This section determines the biaxial strain in the (11-20) plane at which AlN (wurtzite) has a lattice thermal conductivity at 300 K of 338.1 W/(m K), to within 2.0 W/(m K), using PET-OMAD-S calculations in UPET. I could run the calculations only at the following settings: -2.25, -1.5, -0.75 and 0 %.

My first calculation was made at 0 % and gave 309.0 W/(m K). Since the first result, taken at the outermost setting, was too low, only one direction was left to explore. The next run used −1.5 % and returned 336.8 W/(m K). With this value inside the tolerance, I ended the search, having made two runs.